## Progress on adjusting biaxial strain in the (0001) plane to bring the strain normal to the plane of TiSn2S6 (P-3m1) to a target value

Using CHGNet 0.3.0+D3(BJ) in the chgnet package, we search for the biaxial strain in the (0001) plane that brings the strain normal to the plane of TiSn2S6 (P-3m1) to 0.9 %, accepting any result within 0.2 %. Only the settings -1.6, -0.8, +0.8 and +1.6 % are available for runs.

A first run at +0.8 % yields -1.1 %. Our current value was too low. Physics helps here: a crystal that is stretched in a plane usually gets thinner across it. That fixes the side of the next setting, -1.6 %, and the run there gave 1.8 %.

Drawing a straight line through the last two results puts the target at roughly -0.86 %. The next run was therefore at -0.8 %, the nearest available setting, and gives 0.9 %. This is within the tolerance. The search ends at -0.8 %, with 0.9 %, after three runs in total.